### Finding the strain along [001] under uniaxial stress that gives ZrO2 (P2_1/c) a chosen density

This section looks for the strain along [001] under uniaxial stress that gives ZrO2 (P2_1/c) a density of 5.74 g/cm³, allowing a tolerance of 0.01 g/cm³. The calculations were carried out with rigid-ion Morse in LAMMPS 22 Jul 2025. Only a fixed set of settings was available for the calculations, namely -2, -1, 0, +1 and +2 %, so the answer has to be one of these.

Starting at 0 % gives a value of 5.78 g/cm³. It is known that stretching a crystal usually lowers its density. As the result up to this point was too high, this pointed towards +2 %, which gave 5.71 g/cm³. A straight line through the last two runs reaches the target at about +1.1 %. The nearest available setting is +1 %, which gives 5.74 g/cm³. This lies close enough to the target of 5.74 g/cm³, and the search was therefore stopped after three runs.